At which pressure does the lattice parameter a of NbCrN2 (R-3m) come to 3.0215 Å, within 0.0020 Å? Calculations with SevenNet-l3i5 in SevenNet 0.13.0 answer this. Calculations can be carried out for 0, 5, 10, 15 and 20 GPa only, and at no other setting.

The search starts at 0 GPa, which gives 3.0432 Å.
Value so far: too high. Known behaviour: pressure usually shortens the lattice parameters. Next setting: 10 GPa, result 3.0212 Å.
The result meets the target of 3.0215 Å within tolerance. The search ends after two runs.
For reference, interpolating between runs gives about 9.86 GPa for exactly 3.0215 Å.